The biaxial strain in the (001) plane at which BN (zinc blende) reaches a target phonon-limited hole mobility at 300 K in the strained plane

At which biaxial strain in the (001) plane does the phonon-limited hole mobility at 300 K in the strained plane of BN (zinc blende) come to 655.0 cm²/(V s), within 20.0 cm²/(V s)? We determine this with PBEsol in Quantum ESPRESSO. The mobility also draws on other calculations: HSE06 bands from VASP, and GGA electron–phonon couplings from Quantum ESPRESSO. Only the settings -4.5, -3, -1.5 and 0 % are open to calculation.

The first run, at 0 %, gives 344.7 cm²/(V s). A first result below the target at the outermost setting leaves only one direction open. The search therefore turns to −1.5 % and finds 544.1 cm²/(V s). A straight line through the two latest results crosses the target near −2.3 %. We therefore calculate at −3 %, the nearest setting, and get 661.2 cm²/(V s). The result meets the target within the tolerance, and the search stops after three runs.

All runs discussed above appear below, listed in the order in which they ran.

| strain (%) | phonon-limited hole mobility at 300 K in the strained plane (cm²/(V s)) |
|---|---|
| 0 | 344.7 |
| −1.5 | 544.1 |
| −3 | 661.2 |